# Target density of Th3B2C3 (P2/m) and the corresponding strain along [001] under uniaxial stress

For Th3B2C3 (P2/m), the strain along [001] under uniaxial stress that brings the density to 9.64 g/cm³ within 0.01 g/cm³ was sought through calculations with r2SCAN in the unnamed code. Calculations can be performed only at the following settings: -2, -1, 0, +1 and +2 %.

The first run, at +1 %, gave 9.60 g/cm³.

The result up to this point was too low. This, together with the fact that stretching a crystal usually lowers its density, led to 0 % being calculated next, and 9.66 g/cm³ was obtained.

Between 0 % and +1 %, two neighbouring settings, the target of 9.64 g/cm³ is passed, but neither result lies within the tolerance. The nearer one belongs to 0 % and amounts to 9.66 g/cm³. On a straight line between the two, the target would be reached at about +0.3 %.